Among 14 crystals of space group Pmmn, we seek a crystal whose formation energy equals −2.2915 eV/atom to within 0.1000 eV/atom. Candidates are calculated one after the other with PBEsol, using the unnamed code.

For each candidate, the table below gives the mean nearest-neighbour distance obtained in previous calculations.

```json
[
  {"candidate": "ScZrN2", "mean nearest-neighbour distance (Å)": 2.244},
  {"candidate": "AlCu", "mean nearest-neighbour distance (Å)": 2.491},
  {"candidate": "CdSnSbCl", "mean nearest-neighbour distance (Å)": 3.002},
  {"candidate": "Au3Sb", "mean nearest-neighbour distance (Å)": 2.898},
  {"candidate": "Zr2CN", "mean nearest-neighbour distance (Å)": 2.290},
  {"candidate": "VCu3", "mean nearest-neighbour distance (Å)": 2.494},
  {"candidate": "MnCo", "mean nearest-neighbour distance (Å)": 2.401},
  {"candidate": "CdSnSbI", "mean nearest-neighbour distance (Å)": 3.059},
  {"candidate": "V2O5", "mean nearest-neighbour distance (Å)": 1.688},
  {"candidate": "Ti2CN", "mean nearest-neighbour distance (Å)": 2.113},
  {"candidate": "LiV2O5", "mean nearest-neighbour distance (Å)": 1.770},
  {"candidate": "Hf2CN", "mean nearest-neighbour distance (Å)": 2.259},
  {"candidate": "Cu3Sn", "mean nearest-neighbour distance (Å)": 2.595},
  {"candidate": "ZrHfO4", "mean nearest-neighbour distance (Å)": 2.067}
]
```

Within crystals of space group Pmmn, those with a larger mean nearest-neighbour distance have in earlier results mostly shown a higher formation energy. The next candidate is chosen with this in mind. The first calculation, for AlCu, yields a formation energy of −0.1578 eV/atom. The result exceeds the target. The next candidate is therefore LiV2O5, whose mean nearest-neighbour distance is smaller at 1.770 Å. Its result is −2.3733 eV/atom. This is the crystal that was looked for, and the search stops here.